At what biaxial strain in the (001) plane does the maximum atomic spin moment of CoNiPdRu (Pmmm) come to 1.92 μB, within 0.01 μB? Calculations with PBE in Quantum ESPRESSO answer this. Values exist only at -3, -1.5, 0, +1.5 and +3 %, with no intermediate settings.

The search starts at 0 %, with 1.96 μB.

The value is too high, and one run does not show which way to go, so +3 % is tried next: 2.01 μB.

By a straight line through the two latest runs, the target lies at about −2.4 %, so −3 % is next, giving 1.88 μB.

A linear estimate places the target at about −1.2 %. The run at the nearest setting, −1.5 %, yields 1.93 μB.

The target of 1.92 μB is thus met within the tolerance.